At which strain along [0001] under uniaxial stress does the mean nearest-neighbour distance of ScAl3C3 (P6_3/mmc) reach 2.0558 Å, within 0.0006 Å? I answer this with PBEsol calculations in GPAW 26.7.0. Runs were possible only at -1, -0.5, 0, +0.5 and +1 %, so the answer is limited to these settings.

My first run is at 0 % and yields 2.0612 Å. The last result was too high. Since stretching a crystal usually moves its atoms apart, the target lies toward −0.5 %, and that run gave 2.0585 Å.

A linear estimate from the last two runs puts the target near −1.00 %, so I run at −1 %, the closest available setting. It gives 2.0558 Å. This is within the tolerance, so I stopped after three runs.